The aim is to find, among 12 crystals of space group Cm, one with a minimum optical phonon frequency of 125.3 cm⁻¹ (tolerance 3.0 cm⁻¹). Candidates are calculated one by one using PET-OMat-S in UPET.

For each candidate, the bulk modulus is already known from earlier calculations and is given here.

```
candidate,bulk modulus (GPa)
Sn5C3,67.7
ScAl4GaN6,177.1
Al4SbAs2P,64.3
NbW4Si7Ge3,191.7
CoNi2RuSi8,157.4
CoCu4Ag,132.9
ZrHf2Ti2N5,255.4
Y2AlGaP4,43.1
Al4As2PN,85.2
TaAl2Co3,166.4
Mg3Cd3SeS5,51.9
Ga3Sn,42.4
```

Earlier work on crystals of space group Cm suggests that their bulk moduli and minimum optical phonon frequencies mostly rise together, a higher bulk modulus going with a higher minimum optical phonon frequency. That guided the selection here.

1. A first calculation for NbW4Si7Ge3 returns 97.4 cm⁻¹.
2. The value is below the target, so ZrHf2Ti2N5 is chosen for its higher bulk modulus of 255.4 GPa. Its result is 124.8 cm⁻¹.

This crystal is therefore the one sought, and the search ends here.